### Selecting one of the crystals of three elements by its volume per atom

Calculations with PBE in the unnamed code were made one candidate at a time to find which of 15 crystals of three elements had a volume per atom of 26.526 Å³, with a tolerance of 0.700 Å³.

The table below lists the mean atomic mass of the candidates, which was known before the search began.

| candidate | structure | mean atomic mass (u) |
|---|---|---|
| GaIn3N4 | P-43m | 59 |
| TiSiGe | C2/c | 50 |
| TiSiO4 | Pmma | 23 |
| CaInAs | P-62m | 77 |
| LiBiS2 | R-3m | 70 |
| FeCo6Pt7 | P4/mmm | 127 |
| Sc4Se3S | Pm-3m | 56 |
| TiNbN2 | Imma | 42 |
| Si2PbN4 | Cc | 46 |
| In2AsP | I-42d | 84 |
| Al2FeCo | Heusler | 42 |
| Ge2SnTe3 | C2/m | 108 |
| BaSiGe | R3m | 79 |
| LiI3O8 | P-4 | 43 |
| Si2Ge2C | Cm | 43 |

In choosing among the candidates, use was made of earlier results for crystals of three elements: those with a higher mean atomic mass had mostly shown a larger volume per atom. The search began with LiBiS2, which gave 21.762 Å³. This was too low, so a crystal with a higher mean atomic mass was taken next: BaSiGe, whose mean atomic mass was 79 u. It gave 28.840 Å³. A straight line through the two most recent results met the target at a mean atomic mass of about 76 u. Since CaInAs came nearest with 77 u, it was taken next and gave 26.087 Å³. With this, the crystal in question had been found, and the search concluded.